For BaZr2SnO6 (P4/mmm), the aim is a volume per atom of 13.8 Å³, within 0.1 Å³, by adjusting the pressure. Each run is calculated with PBEsol in VASP 6.6.1. No settings other than 0, 2, 4 and 8 GPa were accessible to the calculations.

The search starts at 0 GPa, which gives 14.4 Å³. It is known that pressure lowers the volume per atom. As the current value is too high, the next run uses 4 GPa and gives 14.1 Å³.

A linear estimate from the last two runs puts the target near 8.0 GPa. The closest setting available is 8 GPa, which gives 13.8 Å³. This falls within the tolerance, which concludes the search.